**Locating a prescribed formation energy within crystals that contain zirconium**

There are 13 crystals that contain zirconium to choose from. We look for one with a formation energy of -1.513 eV/atom, within 0.050 eV/atom, calculating one candidate at a time with rVV10 in VASP 6.6.1. The table below lists the volume per atom of each candidate, as known from earlier calculations.

| candidate | structure | volume per atom (Å³) |
|---|---|---|
| ZrMoSe4 | P-6m2 | 23.686 |
| ZrWMo2Te8 | Pm | 27.438 |
| Zr2TaNbN4 | Pmm2 | 11.675 |
| ZrSnTe2S2 | P-6m2 | 27.128 |
| ZrTe2 | CdI2 type | 31.554 |
| ZrSn3Te8 | P-3m1 | 33.014 |
| ZrHfN2F2 | P-4m2 | 11.789 |
| ZrSn3Se8 | P-3m1 | 26.957 |
| ZrVTe2S2 | P-6m2 | 23.049 |
| ZrPt3Se4S4 | P2/m | 21.732 |
| ZrSn3S8 | P-3m1 | 23.433 |
| Zr2CS2 | I4/mmm | 21.075 |
| ZrHfN2 | R3m | 15.343 |

Among crystals that contain zirconium, a larger volume per atom has mostly gone with a higher formation energy in earlier results. The search uses this to choose among the candidates.

1. The first candidate is ZrWMo2Te8. Its formation energy comes out as -0.216 eV/atom.
2. Since the value is too high, the next candidate should have a smaller volume per atom. For ZrHfN2F2 (11.789 Å³), the result is -2.498 eV/atom.
3. The last two results define a straight line. It reaches the target at a volume per atom of roughly 18.544 Å³, so Zr2CS2, at 21.075 Å³, is next. Its value is -0.926 eV/atom.
4. The straight line through the previous two results points to a volume per atom of about 17.608 Å³. The nearest candidate left is ZrHfN2, whose volume per atom is 15.343 Å³. The result is -1.529 eV/atom.

The result falls within the tolerance around the target. This crystal is therefore the one looked for, found after four runs.